# Al2O3 (corundum): isotropic strain required for a given energy above the undeformed crystal

We look for the isotropic strain at which Al2O3 (corundum) has an energy above the undeformed crystal of 46 meV/atom, within 2 meV/atom. The runs use PBE in the unnamed code. Admissible settings: +0.75, +1.5, +2.25 and +3 %. No intermediate values can be computed.

The first run, at +2.25 %, gives 27 meV/atom. The last result is too low, and the energy rises as the crystal is deformed further. Accordingly, +3 % is tried next. It yields 47 meV/atom. This meets the target 46 meV/atom within the tolerance. The search ends, having taken two runs.